## Which thickness of a film with (100) faces gives LaAl3Cu (I4mm) the density of states near the Fermi level we want

Take LaAl3Cu (I4mm). Which thickness of a film with (100) faces gives it a density of states near the Fermi level of 0.63 states/eV per atom, to within 0.01 states/eV per atom? We'll find out by running PBEsol in VASP. We can't pick any setting we like. We can run at 4.3, 6.4, 8.5 and 10.6 Å, and only there.

We start at 10.6 Å. That gives 0.51 states/eV per atom.

Too low at the extreme setting. So we can drop that end and look only the other way. 8.5 Å is next. The result is 0.63 states/eV per atom.

That is inside the tolerance. We end the search after two runs.